Target: lattice parameter c of LiZnPS4 (I-4) equal to 9.0790 Å within 0.0050 Å, varying pressure. Method PBE, code CP2K 2026.2. Only 0, 0.5, 1 and 2 GPa can be run, and nothing in between.

A first run at 2 GPa yields 8.9841 Å. The last value is too low, and pressure usually shortens the lattice parameters. The next setting is therefore 1 GPa, with a result of 9.0301 Å.

A straight line through the last two runs hits the target at about −0.06 GPa. The nearest available setting is 0 GPa, which gives 9.0795 Å. That is within the tolerance of the target, so the search stops here after three runs.